## Screening films with (100) faces for a target ionisation energy

Which of 12 films with (100) faces has an ionisation energy of 9.694 eV, within 0.200 eV? Runs with HSE06 in VASP 6.6.1 test one candidate at a time. The crystal structures were relaxed beforehand with PBEsol, a different method.

The band gap of every candidate is known from earlier calculations:

| candidate | crystal structure | film | band gap (eV) |
|---|---|---|---|
| BaIF(100) | P4/nmm | 6.9 Å | 4.1 |
| Ta2FeO6(100) | P4_2/mnm | 7.2 Å | 2.1 |
| Mg5Zn10Te9Se6(100) | – | 11 Å, Se at the surface | 2.5 |
| Si2Ge3Sn(100) | I-4m2 | 6.1 Å, H-capped | 1.7 |
| La2Zn2BiSbO2(100) | – | 8 Å, Bi at the surface | 0.9 |
| MgZnHg3Te5(100) | Imm2 | 9.1 Å | 1.7 |
| Ga4InAs5(100) | I-4 | 18.2 Å | 1.4 |
| GaIn4As4P(100) | I-4m2 | 6.3 Å | 0.9 |
| TiO2(100) | P4_2/mnm | 6.9 Å | 3.7 |
| GeO2(100) | P4_12_12 | 9.9 Å | 5.0 |
| AlGa4As4P(100) | I-4m2 | 6.0 Å | 0.8 |
| Al3AsP2(100) | Imm2 | 7.8 Å | 2.0 |

For films with (100) faces, earlier results link band gap and ionisation energy. A larger band gap mostly comes with a higher ionisation energy. The choice below follows this. The search starts with MgZnHg3Te5(100). Result: 5.554 eV. Below the target. Next candidate: GeO2(100), with a larger band gap of 5.0 eV. Result: 9.672 eV. GeO2(100) gives 9.672 eV. This meets the target of 9.694 eV, after two runs.